**Search over biaxial strain in the (0001) plane for a chosen minimum direct gap of Sc2GaInO6 (P-3m1)**

For Sc2GaInO6 (P-3m1), the biaxial strain in the (0001) plane is varied until the minimum direct gap reaches 4.77 eV within 0.03 eV. Each run is an r2SCAN0 calculation in VASP 6.6.1. Before these calculations, the crystal structures had been relaxed with PBEsol. The data set covers -2, -1, 0, +1 and +2 % and no intermediate settings.

A first calculation at -2 % yields 5.24 eV.

A first run at the edge of the range gave a value that was too high. Because settings remain on one side only, -1 % is tried next. It gives 5.06 eV.

The last two runs, joined by a straight line, point to about +0.6 %. The nearest setting available is +1 %, and it gives 4.70 eV.

With the target somewhere between -1 % and +1 %, the next choice is 0 %, which gives 4.87 eV.

Between 0 % and +1 %, two neighbouring settings, the results bracket 4.77 eV, but neither is within the tolerance. +1 % is the nearer of the pair and gives 4.70 eV. Drawing a straight line between the two results suggests that the target would be reached at about +0.6 %.